This entry determines the pressure at which Ti (hcp) attains a density of 4.84 g/cm³, within a tolerance of 0.01 g/cm³. The calculations use optB88-vdW and were run in VASP 6.6.1. Only the settings 0, 1.5, 3 and 4.5 GPa are accessible to calculation.

The search begins at 0 GPa, where the value obtained is 4.67 g/cm³. At this stage the result is too low. It is known that pressure raises the density, and the search therefore moves to 3 GPa, where the value is 4.79 g/cm³. On a linear estimate from the preceding two runs, the target should be met near 4.2 GPa. The next run is at 4.5 GPa, the nearest setting available, and gives 4.85 g/cm³. This value lies within the tolerance, so no further runs are needed.